I look among 12 crystals with the wurtzite structure for one with an elastic constant C11 of 337.48 GPa within 10.00 GPa, calculating each candidate in turn with PET-OMat-S+D3(BJ) in UPET.

For each candidate, the mean nearest-neighbour distance is available from earlier calculations:

\begin{tabular}{lr}
\hline
candidate & mean nearest-neighbour distance (Å) \\
\hline
AlN & 1.89 \\
MgO & 1.98 \\
InSb & 2.83 \\
GaN & 1.95 \\
InN & 2.17 \\
ZnTe & 2.64 \\
InAs & 2.65 \\
InP & 2.55 \\
ZnO & 1.99 \\
BN & 1.56 \\
CdTe & 2.82 \\
HgTe & 2.84 \\
\hline
\end{tabular}

Among crystals with the wurtzite structure, those with a larger mean nearest-neighbour distance have mostly shown a lower elastic constant C11 in earlier results. I relied on this when selecting candidates. Starting with AlN, I obtain an elastic constant C11 of 383.70 GPa. To bring the value down, I pick MgO, with a larger mean nearest-neighbour distance (1.98 Å), and get 190.08 GPa. A linear estimate gives a mean nearest-neighbour distance of about 1.91 Å. The nearest remaining candidate is GaN with 1.95 Å, and its result is 339.99 GPa. This crystal meets the target of 337.48 GPa, which ends the search.